Tuning the volume per atom of Co4Si3Ge (R3) by pressure

For Co4Si3Ge (R3), the pressure is varied until the volume per atom comes to 10.69 Å³ within 0.03 Å³. Method: LDA, program: VASP. Runs are possible only at the following settings: 0, 4, 8 and 16 GPa.

A first run at 8 GPa gives 10.35 Å³. The value so far is too low. Since pressure lowers the volume per atom, the next setting was taken on the side this indicates: 4 GPa, which gave 10.51 Å³. By a straight line through the two latest results, the target lies at about −0.5 GPa. The run at 0 GPa, nearest to it, gives 10.68 Å³. This is within the tolerance, and the search ends.